This search looks for the biaxial strain in the (001) plane that brings the in-plane stress of LiMg2Pt (Heusler) to 0.3 GPa, within 0.1 GPa, using PBEsol in VASP. Calculations are available at -1, -0.5, +0.5 and +1 % and at no other settings.

The first run, at -1 %, gives -0.7 GPa. Current result too low, and more stretching needs more tensile stress, so the search moves to -0.5 %. Result: -0.4 GPa.

Following a straight line through the last two runs, about +0.67 % should hit the target. At +0.5 %, the nearest setting available, the result is 0.4 GPa. The search ends with this run, as the result lies within the tolerance.